### Which pressure gives Mg2Sn (antifluorite) the wanted lattice parameter a

Aim: find the pressure at which Mg2Sn (antifluorite) has a lattice parameter a of 6.708 Å, within 0.009 Å. Calculations with MACE-MPA-0 in MACE 0.3.16. Available settings for the runs: 0, 1, 2 and 3 GPa. No other values can be run.

The first calculation, at 0 GPa, yields 6.775 Å. Current value: too high. Since pressure usually shortens the lattice parameters, the next setting is 2 GPa. Result: 6.683 Å.

From a linear estimate through the last two points, the target lies at about 1.5 GPa. The nearest setting available is 1 GPa, which gives 6.726 Å. The target 6.708 Å falls between the results of the neighbouring settings 1 GPa and 2 GPa. Neither is within tolerance. Best available: 1 GPa, 6.726 Å. By linear interpolation the target would be reached near 1.4 GPa.